Finding the pressure that gives Zr2HfTiO8 (P-4m2) the wanted lattice parameter c

At which pressure does the lattice parameter c of Zr2HfTiO8 (P-4m2) reach 10.30 Å, within 0.02 Å? I ran PBEsol calculations in VASP 6.6.1 to find out. The settings we could run are 0, 4, 8 and 16 GPa. Nothing in between was computed.

The first calculation, at 16 GPa, gives 9.96 Å. The value so far is too low. Since pressure usually shortens the lattice parameters, the next run goes to 4 GPa, which gives 10.19 Å. Drawing a straight line through the last two results puts the target near −1.7 GPa. I ran the nearest setting, 0 GPa, and got 10.29 Å. Good enough. The search ends here, after three runs in total.

Below is the full list of runs, in the order I made them.

| pressure (GPa) | c (Å) |
|---|---|
| 16 | 9.96 |
| 4 | 10.19 |
| 0 | 10.29 |